## Crystals that contain gold: a search by maximum atomic spin moment

Our task is to find, among 9 crystals that contain gold, a crystal whose maximum atomic spin moment is 2.690 μB, within 0.100 μB. We use PW91 in VASP 6.6.1 and calculate one candidate after another. The crystal structures themselves come from an earlier relaxation with PBE, a separate method.

From earlier calculations we already know the density of states near the Fermi level of each candidate. Here they are:

| candidate | DOS within 0.2 eV of the Fermi level (states/eV per atom) |
|---|---|
| CrAu4 (I4/m) | 0.514 |
| ZnFeNiAu (Pmm2) | 0.915 |
| FeAu7 (Im-3m) | 0.806 |
| Au7Mo (Im-3m) | 0.526 |
| CuAuPtRu (Pmm2) | 1.137 |
| CoCuAuPt (Pmm2) | 0.942 |
| MnCuAuPt (Pmm2) | 0.286 |
| NiCuAuPt (Pmm2) | 1.046 |
| FeCuAuPt (Pmm2) | 0.754 |

We can use a trend seen in earlier results for crystals that contain gold. Those with a higher density of states near the Fermi level mostly have a smaller maximum atomic spin moment, which tells us where to look.

First we calculate CrAu4 and get a maximum atomic spin moment of 3.568 μB.

That is too high, so next we try a crystal with a higher density of states near the Fermi level: FeAu7, whose density of states near the Fermi level is 0.806 states/eV per atom. It gives 2.937 μB.

If we draw a straight line through the last two results, the target falls at a density of states near the Fermi level of about 0.920 states/eV per atom. The closest remaining candidate is ZnFeNiAu (0.915 states/eV per atom), which gives 2.720 μB.

That is the crystal we wanted. The search ends here.